# The net spin moment per atom of crystals that contain vanadium and the search for a target value

The question was which of 9 crystals that contain vanadium would reach a net spin moment per atom of 0.30 μB, to within 0.01 μB. To answer it, the net spin moment per atom was calculated for one candidate after another with MS2, using GPAW. The crystal structures used here had been relaxed beforehand with PBE+D3(BJ). For each candidate, the density of states near the Fermi level was known from earlier calculations. The values were as follows.

| candidate | DOS within 0.2 eV of the Fermi level (states/eV per atom) |
|---|---|
| VSn2Se4S2 (C2/m) | 0.405 |
| VSe2 (CdI2 type) | 0.419 |
| VMoS4 (P-6m2) | 0.145 |
| VWS4 (P-6m2) | 0.149 |
| NbVS4 (P-6m2) | 0.449 |
| VAsBr (P3m1) | 0.357 |
| VAsCl (P3m1) | 0.476 |
| TaVTe4 (P2/m) | 0.426 |
| VTe2 (CdI2 type) | 0.539 |

Since earlier results for crystals that contain vanadium mostly paired a higher density of states near the Fermi level with a larger net spin moment per atom, this was used to decide which candidate to try.

For the first candidate, TaVTe4, the net spin moment per atom was 0.27 μB.

Because the result was too low, the search turned to a higher density of states near the Fermi level. VAsCl, with a density of states near the Fermi level of 0.476 states/eV per atom, gave 0.30 μB.

This matched the target of 0.30 μB, and the search was stopped.